Share of Sr replaced by La and the lattice parameter a of Sr (fcc): locating a target value

The task is to find the share of Sr replaced by La at which Sr (fcc) has a lattice parameter a of 5.128 Å. A deviation of 0.040 Å is allowed. Each run is a calculation with PBEsol, done in VASP. The runs can be done at 0, 25, 75 and 100 %. No other settings are possible.

The first setting is 75 %. The value there is 5.297 Å. The value exceeds the target. A second point is needed to see the trend. At 0 % we get 5.919 Å. A linear estimate from the last two runs gives about 95 %. The nearest available setting is 100 %. There we get 5.134 Å. The result lies within the tolerance. We are done after three runs.